**The biaxial strain in the (001) plane at which Fe2GeS4 (spinel) reaches a chosen in-plane stress**

We look for the biaxial strain in the (001) plane that brings the in-plane stress of Fe2GeS4 (spinel) to 1.4 GPa, allowing a deviation of 0.3 GPa. Each run uses PET-OMat-S in UPET 0.3.1. Calculations can only be carried out at the following settings: -1.6, -0.8, +0.8 and +1.6 %.

At -0.8 %, the first calculation gives -1.6 GPa. The value so far is too low. Since more stretching needs more tensile stress, the next setting to try is +0.8 %, which gives 1.5 GPa. The search is therefore complete after two runs, with the result within the tolerance.